CaMg2CdSe4 (Cm): the biaxial strain in the (001) plane that gives the wanted band gap

The aim is a band gap of 1.811 eV for CaMg2CdSe4 (Cm), within 0.009 eV. The biaxial strain in the (001) plane required is searched for with PBE+D3 in GPAW 26.7.0. Prior to these calculations, the structures had been relaxed with r2SCAN. Calculations are available for 0, +1, +2 and +3 % only.

The search is started at 0 %, which gives 1.911 eV. The first run was made at the extreme setting and gave a value that is too high, so only settings on one side remain. The next run, at +2 %, gives 1.810 eV. The target is thus met within the tolerance after two runs.